Which of the 12 crystals that contain tellurium reaches a density of 5.4 g/cm³, within 0.1 g/cm³? The candidates are calculated in turn with PET-MAD-S 1.6, using UPET 0.3.1. For all candidates, the mean atomic mass is known in advance:

```
candidate      structure  mean atomic mass (u)
Ga2TeSe             Pbcm                    87
Zn4Hg4Te4SeS3         Pm                   109
MgZn2Te3              Cm                    90
In2BiSbTe4          C2/m                   134
HgPb2Te2S           P3m1                   150
GaIn6Te6Se           R3m                   115
Mg3ZnTe3Se           R3m                    75
Al2GaAu3Te6           Cm                   123
Cd10TeSe8S            Cm                    96
MgHg4Te3Se2        I-4m2                   137
Sn4Te3Se           Pm-3m                   117
AlInTe2             R-3m                    99
```

For crystals that contain tellurium, earlier results indicate that a higher mean atomic mass mostly goes with a higher density, and the choice of candidates is guided by this.

We begin with GaIn6Te6Se, which gives 6.6 g/cm³.

Since the value lies above the target, Ga2TeSe follows, with its lower mean atomic mass of 87 u. It yields 5.4 g/cm³.

This crystal is therefore the one that was sought, and the search ends here.